Among 13 crystals that contain aluminium, which reaches a band gap of 2.1 eV to within 0.1 eV? Quantum ESPRESSO calculations with PBE+D3, one candidate at a time, will tell.

Previous calculations provide the volume per atom for each candidate, shown in the table.

<table>
<tr><th>candidate</th><th>volume per atom (Å³)</th></tr>
<tr><td>Al2SbAs (P-4m2)</td><td>26.2</td></tr>
<tr><td>AlGaInSb3 (P3m1)</td><td>31.4</td></tr>
<tr><td>LiAl (WC type)</td><td>15.3</td></tr>
<tr><td>AlAs (zinc blende)</td><td>23.0</td></tr>
<tr><td>AlN (P6_3/mmc)</td><td>9.8</td></tr>
<tr><td>GaAlSb2 (P-4m2)</td><td>29.5</td></tr>
<tr><td>AlIn (WC type)</td><td>21.8</td></tr>
<tr><td>Al2GaN3 (P3m1)</td><td>10.9</td></tr>
<tr><td>AlB3P4 (Pmm2)</td><td>18.0</td></tr>
<tr><td>Al3GaIn2N6 (P31m)</td><td>12.3</td></tr>
<tr><td>AlGaSbAs (R3m)</td><td>26.1</td></tr>
<tr><td>AlInP2 (P3m1)</td><td>23.1</td></tr>
<tr><td>Al3Ga2InN6 (P31m)</td><td>11.6</td></tr>
</table>

In earlier results for crystals that contain aluminium, volumes per atom and band gaps mostly move in opposite directions: a larger volume per atom, a smaller band gap. The selection follows this trend. Starting with Al3GaIn2N6, the band gap comes out at 1.5 eV. The value falls short of the target, so the next candidate has a smaller volume per atom. AlN, at 9.8 Å³, gives 3.4 eV. Linear estimate: volume per atom ≈ 11.5 Å³. Closest remaining candidate: Al3Ga2InN6, at 11.6 Å³. Result: 2.1 eV. This crystal matches the target value 2.1 eV, so the search stops after three runs.